Finding the pressure that gives Lu3YNi4Sb4 (P-43m) a wanted density

The question is which pressure gives Lu3YNi4Sb4 (P-43m) a density of 9.4 g/cm³, allowing a deviation of 0.1 g/cm³. I answer it with the unnamed code, at the r2SCAN+rVV10 level. Only the settings 0, 3, 6, 9 and 12 GPa are open to calculation.

At 0 GPa the result is 9.2 g/cm³.

I next try 3 GPa, because the current value is too low and pressure raises the density. The run gives 9.4 g/cm³. With this value inside the tolerance, the search is complete after two runs.